Matching a target mean nearest-neighbour distance across crystals that contain lead

We search 14 crystals that contain lead for a mean nearest-neighbour distance of 2.247 Å within 0.030 Å, calculating each candidate separately with rSCAN in VASP 6.6.1. The following table gives the known mean atomic mass for all candidates.

| candidate | mean atomic mass (u) |
|---|---|
| CaMgPb2P4 (I-4) | 75.3 |
| PbTe (P6_3/mmc) | 167.4 |
| Zr2SnPb3O9 (Amm2) | 71.1 |
| HfPbO3 (cubic perovskite) | 86.7 |
| HfPbO3 (P4mm) | 86.7 |
| BaW2PbO8 (I-4) | 70.0 |
| NbSnPb2O6 (P4mm) | 72.2 |
| CdPbS2 (P3m1) | 95.9 |
| Ge3Sn2Pb7 (P3m1) | 158.8 |
| WPbO4 (I4_1/a) | 75.8 |
| Ru4Si3Pb (R3) | 87.0 |
| Ge3Pb (P3m1) | 106.3 |
| Mg4PbBi2P2 (P4/mmm) | 87.1 |
| Ba4PbO5 (I4/m) | 83.7 |

For crystals that contain lead, earlier results link a higher mean atomic mass to a larger mean nearest-neighbour distance in most cases, and the choice of the next candidate follows this trend.

Ru4Si3Pb comes first and gives a mean nearest-neighbour distance of 2.441 Å. That is too high, so the next candidate has a lower mean atomic mass: Zr2SnPb3O9, at 71.1 u. It gives 2.101 Å. The last two results, joined by a straight line, point to a mean atomic mass of about 77.9 u. Of the candidates left, WPbO4 lies closest with 75.8 u. It gives 1.926 Å. The result for WPbO4 moves away from the target, against the rule of thumb, so the mean atomic mass is not all that counts. Since the value is too low, we move to a higher mean atomic mass and calculate HfPbO3 (cubic perovskite) (86.7 u), which yields 2.228 Å. This crystal reaches the target of 2.247 Å within the tolerance, and the search stops.